Finding the shear strain between [010] and [100] for a target band gap in AlGa2In3P6 (Pm)

This run series determines the shear strain between [010] and [100] at which the band gap of AlGa2In3P6 (Pm) reaches 1.284 eV, within 0.010 eV. Each run is an r2SCAN calculation in VASP. Only the settings 0, +2.25, +4.5 and +6.75 % are available for runs.

The starting setting is 0 %. The calculated value there is 1.579 eV. The first run used the setting at one end of the range, and its value is too high. Only settings on one side of it remain. The next run uses +2.25 %. It gives 1.544 eV. The last step went in the right direction but not far enough. The next run goes further, to +4.5 %. It gives 1.458 eV. The change moved the value toward the target without reaching it. The next run continues in the same direction, at +6.75 %. It gives 1.289 eV. The result is close enough to the target. The search finishes after four runs.